We search among 11 crystals of space group F-43m that contain selenium for one with a density of 8.23 g/cm³ within 0.20 g/cm³, computing one candidate after the other with PBEsol in GPAW. The candidates and their known mean atomic masses:

\begin{tabular}{lr}
\hline
candidate & mean atomic mass (u) \\
\hline
Ta4AlTe4Se4 & 121.3 \\
BaSeO4 & 46.7 \\
LiIn5Se8 & 86.6 \\
In5CuSe8 & 90.7 \\
LiScCo4Se8 & 65.7 \\
Ta4InTe4Se4 & 128.1 \\
Ta4GaTe4Se4 & 124.6 \\
MgSc4ZnSe8 & 64.4 \\
InBSeF4 & 40.1 \\
Nb4GaSe8 & 82.5 \\
Sc4MnZnSe8 & 66.6 \\
\hline
\end{tabular}

Earlier results for crystals of space group F-43m that contain selenium show that those with a higher mean atomic mass mostly have a higher density. We use this to guide the choice. We start with Nb4GaSe8, which gives 6.41 g/cm³. The value lies below the target, so the next candidate has a higher mean atomic mass: Ta4AlTe4Se4 at 121.3 u, giving 8.21 g/cm³. This meets the target 8.23 g/cm³, so this crystal is the one we look for. The search ends after two runs.